It is to be determined at which biaxial strain in the (110) plane a density of 4.546 g/cm³ ± 0.010 g/cm³ is obtained for KNbO3 (P4mm). PBEsol calculations are run in VASP for this. The runs are restricted to -2, -1, 0, +1 and +2 %.

A starting run at 0 % yields 4.670 g/cm³. It is known that stretching a crystal usually lowers its density. With the current value too high, the search was therefore moved to +2 %, which gave 4.547 g/cm³. The target of 4.546 g/cm³ is reached within the tolerance. No further settings were tried.